**How to set the strain along [1-100] under uniaxial stress so that AlCu (WC type) reaches a chosen Fermi velocity**

We want the strain along [1-100] under uniaxial stress at which AlCu (WC type) has a Fermi velocity of 8.238 ×10⁵ m/s, give or take 0.007 ×10⁵ m/s. The runs below use LDA in SIESTA. You can't pick an arbitrary value here. Runs are possible only at -2, -1, 0, +1 and +2 %.

A first calculation at 0 % comes out at 8.205 ×10⁵ m/s. This falls short of the target. To find out which way to move, the next run is at +2 %, and it comes out at 8.298 ×10⁵ m/s. A straight line through the last two runs reaches the target at about +0.7 %. The nearest available setting is +1 %, which gives 8.242 ×10⁵ m/s. That meets the target within the tolerance, and the search ends here.